## Searching among crystals of four elements for a given effective electron mass

Using LDA in VASP, we calculate the effective electron mass of one candidate after another from 10 crystals of four elements until one comes within 0.020 mₑ of 0.645 mₑ. Before these calculations, the structures were relaxed with PBE.

The table below lists the band gap of each candidate, taken from earlier calculations.

| candidate | structure | band gap (eV) |
|---|---|---|
| LaNbPb2O6 | Pmm2 | 1.8 |
| Sc2ZrHfO7 | Cmc2_1 | 2.9 |
| Cs4Ag2BiSb | Amm2 | 0.8 |
| AlGaSeO6 | P-42_1m | 0.4 |
| LiAlIr4O8 | F-43m | 0.8 |
| Li2TaSbO6 | R-3 | 2.8 |
| Zn2CdSe2S | Cm | 0.7 |
| CaZr2SnO6 | Pmm2 | 2.8 |
| Al2CuAgSe4 | Pc | 0.7 |
| NaLaZr2O6 | P4/mmm | 3.0 |

The choice is guided by earlier results for crystals of four elements, in which those with a larger band gap mostly have a larger effective electron mass as well.

The search begins with LiAlIr4O8, for which the calculation gives 0.530 mₑ.

Since the value falls short of the target, the next candidate should have a larger band gap. This is LaNbPb2O6, at 1.8 eV, which yields 0.400 mₑ.

Contrary to the rule of thumb, LaNbPb2O6 takes us further from the target. Clearly band gap is not the only factor, and we continue. As the result lies below the target, the next choice is CaZr2SnO6, with a larger band gap of 2.8 eV. It gives 0.647 mₑ.

The result fits the target, so this is the crystal in question. In all, three runs were made.